The question is at which pressure the band gap of MgSiAs2 (I-42d) comes to 1.886 eV, within 0.004 eV. The runs use B1WC in VASP 6.6.1. The structures used here come from a relaxation with r2SCAN. That step came first. Runs are possible only at 0, 0.5, 1 and 2 GPa.

Start at 0 GPa. The run gives 1.896 eV.
The value from the first run is too high. That run used an extreme setting, so only one direction is left. We take 1 GPa next. The result is 1.853 eV.
The results at 0 GPa and 1 GPa bracket the target. So 0.5 GPa is next. Result: 1.874 eV.
No setting meets the tolerance. The neighbouring settings 0 GPa and 0.5 GPa give results on either side of 1.886 eV. Neither is close enough. The closest is 0 GPa, with 1.896 eV. A straight line between the two results reaches 1.886 eV at about 0.23 GPa.